A crystal with an electron affinity of 4.159 eV, to within 0.070 eV, is to be found among 14 sheets that contain sulfur. Each candidate is calculated in turn with PBE in GPAW 26.7.0. The crystal structures had been relaxed with PBE+D3(BJ) before these calculations.

Listed below, for each candidate, is the band gap as obtained in earlier calculations.

| candidate | form | band gap (eV) |
|---|---|---|
| PtSnS4 | 3 layers | 1.06 |
| WMoS4 | single layer | 1.78 |
| WS2 | 3 layers | 1.14 |
| SnS2 | turned 180°, S over Sn | 1.45 |
| ZrHfS4 | 2 layers | 1.03 |
| ZrHf2S6 | single layer | 1.16 |
| Ga3InSe2S2 | 2 layers | 1.57 |
| HfSn2S6 | 2 layers | 0.97 |
| TiSeS | single layer | 0.47 |
| Hf3Se2S4 | 2 layers | 0.67 |
| WMoSe2S2 | single layer | 1.55 |
| Cu2WS4 | 2 layers | 1.52 |
| ZrSeS | single layer | 0.50 |
| Hf3TiSe7S | 2 layers | 0.31 |

The choice was guided by earlier results for sheets that contain sulfur, in which the electron affinity is mostly smaller where the band gap is larger. The calculation for the first candidate, WMoS4, yields 4.033 eV. Since the value is too low, a candidate with a smaller band gap is chosen. Ga3InSe2S2 (1.57 eV) gives 3.952 eV. Contrary to the rule of thumb, Ga3InSe2S2 lies further from the target. The band gap alone therefore does not decide the result, and the search goes on. With the result too low, Cu2WS4 is taken next, as its band gap of 1.52 eV is smaller. It gives 4.182 eV. The target 4.159 eV is thereby met, so this crystal was taken as the one looked for.